We look for the share of K replaced by Na at which the mean nearest-neighbour distance of KAu2 (P6_3/mmc) reaches 2.92 Å, within 0.01 Å, using PET-MAD-S 1.6 in UPET. The available settings are 0, 25, 50, 75 and 100 %, and runs are limited to these.

First, at 25 %: 2.99 Å. That is too high, and one run does not show which way to go, so a second run follows at 0 %. It gives 3.01 Å. Since the value moved away, we try 75 % instead, which yields 2.94 Å. From a straight line through the two latest results, the target should lie near 96 %. The closest setting, 100 %, gives 2.91 Å. Since this falls within the tolerance, no further run is needed.

Below is every run from this study, in chronological order.

\begin{tabular}{lr}
\hline
share replaced (\%) & mean nearest-neighbour distance (Å) \\
\hline
25 & 2.99 \\
0 & 3.01 \\
75 & 2.94 \\
100 & 2.91 \\
\hline
\end{tabular}